We have 11 crystals of space group R-3m that contain bromine and want one with a maximum zone-centre phonon frequency without LO shift of 246.76 cm⁻¹, allowing 20.00 cm⁻¹. Calculations with PBEsol in VASP are made for one candidate at a time. For each candidate, the table lists the bulk modulus from earlier calculations.

```
candidate,bulk modulus (GPa)
In2BrCl,22
Cs2Cd2Br3Cl3,32
Tl2BrCl,22
Ba2CuBrO2,46
K4BrCl3,18
Sr2AsBr,30
Cs2BrCl,14
Ba2BrN,43
NaAgBr2,33
Ca2AuBrO2,63
Ca2AsBr,35
```

Earlier results for crystals of space group R-3m that contain bromine show that those with a higher bulk modulus mostly have a higher maximum zone-centre phonon frequency without LO shift. We use this to guide the choice.

First we calculate Sr2AsBr and find 157.51 cm⁻¹. The result is below the target. We therefore try Ca2AsBr, with a higher bulk modulus of 35 GPa, and obtain 235.12 cm⁻¹. That is close enough to the target of 246.76 cm⁻¹, so this crystal is our answer.